The aim was a density of 8.25 g/cm³ for WMoSe2S2 (P-6m2), within 0.04 g/cm³, by varying the pressure. Calculations used SevenNet-l3i5+D3(BJ) in SevenNet. Only 0, 2, 4, 6 and 8 GPa are available as settings for the runs.

We started at 0 GPa. This gives 7.50 g/cm³. The current result is too low. Because pressure raises the density, the search moved to 2 GPa, which gave 7.75 g/cm³.

A straight line through the last two runs reaches the target at about 6.0 GPa. The nearest available setting is 6 GPa, which gives 8.10 g/cm³. The linear estimate is 7.7 GPa. The nearest setting we can use is 8 GPa. It gives 8.24 g/cm³. This meets the target within the tolerance. The search required four runs.